Adjusting the distance to the site's neighbours of LuInCu2 (Heusler) by share of Cu replaced by Ag

We want to find the share of Cu replaced by Ag at which the distance to the site's neighbours of LuInCu2 (Heusler) comes to 2.8318 Å, to within 0.0040 Å, and use PET-OMat-S calculations in UPET 0.3.1 for this purpose. The calculations can only be run at the following settings: 0, 6.25, 12.5 and 25 %.

At 12.5 %, the starting point, the result is 2.8997 Å. The result is too high, but from one point we cannot yet see the direction. A second run at 0 % gives 2.8301 Å. Since this lies within the tolerance, no further runs are needed. In total the search took two runs.